## Pressure needed for a given mean nearest-neighbour distance of TiAlBi2O6 (P4/mmm)

The question is at which pressure the mean nearest-neighbour distance of TiAlBi2O6 (P4/mmm) reaches 2.030 Å, within 0.001 Å. Calculations with PET-OMAD-S in UPET answer it. Runs are available only at 0, 1.5, 3 and 6 GPa.

At 0 GPa, the first run gives 2.051 Å. So far the result is too high. Because pressure usually brings the atoms closer together, the search moved to 1.5 GPa. That run gave 2.046 Å. From a straight line through the last two runs, the target lies at about 6.3 GPa. At 6 GPa, the nearest setting, the result is 2.031 Å. The value 2.031 Å at 6 GPa lies within the tolerance. The target of 2.030 Å is reached.